Determination of the biaxial strain in the (0001) plane at which Ti2TeSe3 (P3m1) attains a specified mean nearest-neighbour distance

The task is to find the biaxial strain in the (0001) plane at which Ti2TeSe3 (P3m1) has a mean nearest-neighbour distance of 2.5904 Å, to within 0.0007 Å. The answer is sought through PBE+D3(BJ) calculations in VASP. Runs can be performed only at -1, -0.5, 0, +0.5 and +1 %.

A first run at -1 % gives 2.5861 Å. The last value was too low, and stretching a crystal usually moves its atoms apart. Accordingly, -0.5 % is tried next and yields 2.5891 Å.

The last step went the right way but not far enough, so the next run is at 0 %, further on. It gives 2.5924 Å. The search ends without a setting within the tolerance. Neighbouring settings -0.5 % and 0 % give results on either side of 2.5904 Å. Of these, -0.5 % is closer, with 2.5891 Å. Interpolating linearly places the target at about -0.30 %.